At which strain along [11-20] under uniaxial stress does the volume per atom of Zr2CN (R-3m) reach 12.140 Å³, within 0.008 Å³? Calculations with PBEsol in VASP answer this. The choice is limited to -2.25, -1.5, -0.75 and 0 %, since runs are possible only there.

The search starts at −0.75 %, which gives 12.247 Å³. −1.5 % comes next and gives 12.196 Å³. It was chosen because the value so far is too high and stretching a crystal usually gives it more volume. By a straight line through the last two points the target lies at about −2.32 %. The run at −2.25 %, nearest to it, gives 12.145 Å³. This is within the tolerance, so the search ends after three runs.